Finding the pressure that gives AlCo (CsCl type) the wanted lattice parameter a

Calculations with revTPSS in VASP were used to determine the pressure for which AlCo (CsCl type) reaches a lattice parameter a of 2.822 Å, within 0.002 Å. The available runs are restricted to 0, 2.5, 5 and 10 GPa, and intermediate settings were not computed.

Starting at 10 GPa, we obtain 2.779 Å.

Given that pressure usually shortens the lattice parameters, a value that is too low points toward 2.5 GPa, and the run there gave 2.810 Å.

A straight line through the last two runs reaches the target at about -0.4 GPa. The nearest available setting is 0 GPa, which gives 2.821 Å.

This is within the tolerance, which ends the search after three runs.